Searching among crystals that contain tin for a given maximum zone-centre phonon frequency without LO shift

The task is to find, among 15 crystals that contain tin, a crystal whose maximum zone-centre phonon frequency without LO shift is 848.1 cm⁻¹ within 10.0 cm⁻¹. Each candidate is calculated in turn with PBE+D3(BJ), using VASP. The following table lists the mean nearest-neighbour distance of the candidates, as found in earlier calculations.

```
candidate	structure	mean nearest-neighbour distance (Å)
SnTe2	CdI2 type	3.0351
TiSnTe4	P2/m	2.7931
HfSnS4	P-3m1	2.5575
ZnAl2SnO6	P-3m1	1.8990
MgSn5O6	Cm	2.1296
SnO	Pmn2_1	2.1534
BeSnS2	Cm	2.1979
ZnSnBr6	R3	2.6297
SnPbO2	P4/nmm	2.2931
ZrPtSn2Se8	P2/m	2.6116
TiSnS4	P-3m1	2.4975
Hf2PtSnS8	P2/m	2.4790
SnPbSb2	R3m	2.8627
ZrSnS4	P-3m1	2.5688
ReSnS4	P-6m2	2.4942
```

For crystals that contain tin, earlier results indicate that the maximum zone-centre phonon frequency without LO shift is mostly lower where the mean nearest-neighbour distance is larger. We let this steer the search.

1. For the first candidate, TiSnS4, we obtain a maximum zone-centre phonon frequency without LO shift of 372.5 cm⁻¹.
2. Since the value is too low, we choose ZnAl2SnO6, with a smaller mean nearest-neighbour distance of 1.8990 Å, and obtain 851.4 cm⁻¹.

So this is the crystal we were seeking, and no further candidates need be examined.